Problem: which of the 8 crystals that contain scandium has an effective hole mass of 0.36 mₑ, to within 0.04 mₑ? The effective hole mass is calculated with PBE in VASP, one candidate at a time. From earlier calculations, the band gaps of the candidates are as follows.

| candidate | structure | band gap (eV) |
|---|---|---|
| ScNbPb2O6 | Amm2 | 2.9 |
| Sc2SO2 | I4/mmm | 1.7 |
| YSc2InN4 | P4mm | 0.4 |
| LuScAl2O6 | Pmma | 3.7 |
| YSc2BiO6 | P-6m2 | 1.3 |
| LuScO3 | P2/m | 3.7 |
| ScGaO3 | R-3 | 4.2 |
| SrScCuS3 | Cmcm | 0.9 |

We are guided by earlier results for crystals that contain scandium: where the band gap is larger, the effective hole mass is mostly larger as well.

The calculation for SrScCuS3, taken first, gives 0.58 mₑ.

The result is too high, so a crystal with a smaller band gap comes next: YSc2InN4, with a band gap of 0.4 eV. It gives 0.39 mₑ.

This crystal therefore meets the requirement, which ends the search.